A target maximum atomic spin moment among films that contain nickel

This part of the data set looks for a crystal among 9 films that contain nickel whose maximum atomic spin moment is 3.79 μB, to within 0.10 μB. Candidates are calculated one after the other with vdW-DF2 in SIESTA. The calculations start from crystal structures that had previously been relaxed with PBEsol. The table below shows the density of states near the Fermi level of every candidate, as known from earlier calculations.

| candidate | crystal structure | film | DOS within 0.2 eV of the Fermi level (states/eV per atom) |
|---|---|---|---|
| Co2Ni(0001) | CdI2 type | 12.0 Å | 1.2 |
| MnFe2NiPt2(110) | P4/mmm | 3.8 Å | 0.8 |
| Fe2CoNi(110) | Pmmm | 8.1 Å | 1.0 |
| Ni3Cu2(0001) | – | 10 Å, Cu at the surface | 1.2 |
| Fe3Ni2(0001) | R-3m | 8.1 Å | 1.2 |
| Co4Ni(100) | C2/m | 7.1 Å | 1.1 |
| Co3Ni2Ru(11-20) | P3m1 | 7.6 Å | 1.4 |
| Ni3Au2(0001) | – | 10 Å, Au at the surface | 1.2 |
| Co2Ni3(0001) | – | 10 Å, Co at the surface | 1.4 |

In earlier results for films that contain nickel, a smaller maximum atomic spin moment mostly appears together with a higher density of states near the Fermi level, and the search used this relation to decide which candidates to calculate.

Calculating Co2Ni3(0001) first yields a maximum atomic spin moment of 1.73 μB. Since the value lies below the target, the search moves to a lower density of states near the Fermi level and takes Fe2CoNi(110) (1.0 states/eV per atom), which yields 2.79 μB. That result is too low, so the next candidate is a crystal with a lower density of states near the Fermi level: MnFe2NiPt2(110), whose density of states near the Fermi level is 0.8 states/eV per atom. It gives 4.13 μB. The search therefore closed without finding a suitable crystal. Both the rule that guided it and the values obtained so far suggest a density of states near the Fermi level between 0.8 states/eV per atom and 1.0 states/eV per atom, yet none of the candidates still untried lies within those bounds. The value for MnFe2NiPt2(110), 4.13 μB, was the closest one reached.